Target: a transverse speed of sound of 4.1 km/s within 0.1 km/s, among 11 crystals of space group P-6m2. Each candidate is calculated in turn with SevenNet-l3i5 in SevenNet. Candidates and their known mean atomic mass:

```
candidate	mean atomic mass (u)
Y2AlGaO6	37.1
NbMoN2	54.2
Sr2NiCuAs2	74.6
Mo2SiC	58.0
Ti6VSiC4	34.5
In2CO	64.4
GdYTe2	125.3
ScGaCu2O4	38.2
Sc2CdSnO6	41.7
Y4As2S3	66.8
Zr2Ta3NbN6	75.2
```

The search is guided by earlier results for crystals of space group P-6m2: where the mean atomic mass is higher, the transverse speed of sound is mostly lower.

For Mo2SiC, the first candidate, transverse speed of sound is 3.3 km/s. Since the result falls short, the next pick has a lower mean atomic mass: Ti6VSiC4 at 34.5 u, yielding 4.1 km/s. Ti6VSiC4 meets the target with 4.1 km/s, after two runs.